Matching a set formation energy within a group of crystals that contain cobalt

A formation energy of −0.3560 eV/atom, within 0.0300 eV/atom, is sought among 15 crystals that contain cobalt. Candidates are calculated one after another with PBEsol in the unnamed plane-wave code.

For each candidate, the mean nearest-neighbour distance was calculated earlier. These values appear below.

| candidate | structure | mean nearest-neighbour distance (Å) |
|---|---|---|
| Co3PdSi3Ge | Pm | 2.289 |
| CoHg3O4 | Pm | 1.981 |
| Al4Co3 | C2/m | 2.395 |
| CoB | Pnma | 1.952 |
| CoPt3Sn4 | R3m | 2.634 |
| CeCo2Si2 | I4/mmm | 2.416 |
| AlCoAg | I4mm | 2.487 |
| TiMnCo4Sn2 | P4/mmm | 2.580 |
| ThCo2H2 | P6/mmm | 1.931 |
| Al2CoPd6 | Cm | 2.572 |
| Ga2CoNi | P4mm | 2.471 |
| Mn4Co3Pt | P4/mmm | 2.473 |
| Co10NiPt5 | Pm | 2.473 |
| MgCoCu2O4 | Cm | 1.908 |
| Fe2CoPd2 | I4mm | 2.523 |

The search was guided by earlier results for crystals that contain cobalt. In these, the formation energy is mostly higher where the mean nearest-neighbour distance is larger. First, Mn4Co3Pt is tried. It gives a formation energy of −0.0215 eV/atom. The result is above the target. So the next candidate has a smaller mean nearest-neighbour distance: Co3PdSi3Ge, at 2.289 Å. It gives −0.5387 eV/atom. By a linear estimate, the target lies at a mean nearest-neighbour distance of about 2.354 Å. The nearest candidate left is Al4Co3 (2.395 Å). It gives −0.4407 eV/atom. This lies below the target. A larger mean nearest-neighbour distance is needed. Ga2CoNi has 2.471 Å and gives −0.3659 eV/atom. This crystal is the one sought. The search needed four runs in total.